The aim was to find, among 10 crystals of space group P2/m that contain molybdenum, a crystal whose density of states near the Fermi level equals 0.498 states/eV per atom to within 0.010 states/eV per atom. Each candidate was calculated in turn using LDA in VASP.

The mean atomic mass, which is already known for every candidate, is listed below.

| candidate | mean atomic mass (u) |
|---|---|
| WMo3 | 117.9 |
| ReMoSe2C2 | 77.4 |
| WMo7 | 106.9 |
| TiMo3 | 83.9 |
| AgMo3 | 98.9 |
| ReMoTe2C2 | 93.6 |
| ReMoC2S2 | 61.7 |
| MoTeSe2C2 | 67.6 |
| TaMo5 | 110.1 |
| NbMo3 | 95.2 |

For crystals of space group P2/m that contain molybdenum, previous calculations indicate that those with a higher mean atomic mass mostly also have a higher density of states near the Fermi level, and the next candidate was chosen on this basis.

For the first candidate, ReMoTe2C2, the calculation gave 0.471 states/eV per atom.

Since the value was too low, NbMo3 was calculated next, its mean atomic mass of 95.2 u being higher. The result was 0.499 states/eV per atom.

This crystal thus satisfies the target of 0.498 states/eV per atom and concludes the search.